### Searching crystals that contain germanium for a given band gap

The task is to find, among 12 crystals that contain germanium, a crystal whose band gap is 0.40 eV within 0.10 eV. I run PBEsol in GPAW 26.7.0 for one candidate after another. I took crystal structures that had already been relaxed with PBE. The mean atomic mass is known for all candidates. The table below shows it.

\begin{tabular}{lrr}
\hline
candidate & structure & mean atomic mass (u) \\
\hline
W2MoSi5Ge & P1 & 75.19 \\
TiGeO4 & F-43m & 30.75 \\
CoPtSiGe & Pmn2\_1 & 88.68 \\
Zr2TiGeO8 & Pmmm & 35.91 \\
Ge2BiSbSe5 & Cm & 96.76 \\
SiGeSn2O8 & C2/m & 38.84 \\
Ge2BiSbTe2Se3 & Cm & 107.57 \\
MgZnGeSnO6 & R3 & 37.70 \\
Hf4SiGeSn2O16 & Pmmm & 54.50 \\
Ti3GeO8 & Cmmm & 28.69 \\
GeSnBi2O7 & Imma & 65.57 \\
SiGe & Iba2 & 50.36 \\
\hline
\end{tabular}

Earlier results for crystals that contain germanium show that those with a higher mean atomic mass mostly have a smaller band gap. I use this to choose the next candidate.

For TiGeO4, the first candidate, I get a band gap of 4.25 eV.

I need a lower value, so I go to a crystal with a higher mean atomic mass. For Ge2BiSbTe2Se3, with 107.57 u, I get 0.00 eV.

A straight line through the last two results puts the target at a mean atomic mass of about 100.34 u. Of the candidates left, Ge2BiSbSe5 comes nearest (96.76 u), and it gives 0.34 eV.

This is the crystal I was after, which ends the search.